## Finding a wanted effective hole mass among crystals that contain tin

This section looks for an effective hole mass of 1.65 mₑ among 13 crystals that contain tin, with a tolerance of 0.07 mₑ. Calculations use PBE in VASP and are done one by one. Earlier calculations give the band gap for each candidate. These values are listed below.

```
candidate      structure  band gap (eV)
Tl2SnPbICl5         Pmmm            1.1
Si2SnCO8            Pmmm            0.3
LiTiSnSbO6            R3            1.7
Zr2SiSnO8          I-4m2            3.4
GeSn5O6               Cm            0.6
K2SnPbBr6         P4/mmm            1.0
MgZn5Sn2Te8         P3m1            0.7
HfAg4SnPb2Se8         C2            0.7
SnPbB2O6             R-3            3.1
Zn6SnTe6Se            Cm            0.3
ZrSi2SnO8           Immm            2.2
Mg2TiSnO6             R3            3.1
Si7SnC8               Pm            1.5
```

In earlier results for crystals that contain tin, band gap and effective hole mass mostly rise together. We pick candidates with this in mind. MgZn5Sn2Te8 is calculated first. The effective hole mass is 0.47 mₑ. Too low. Next is ZrSi2SnO8, whose band gap is larger at 2.2 eV. The result is 1.66 mₑ. This meets the target of 1.65 mₑ. The search ends here.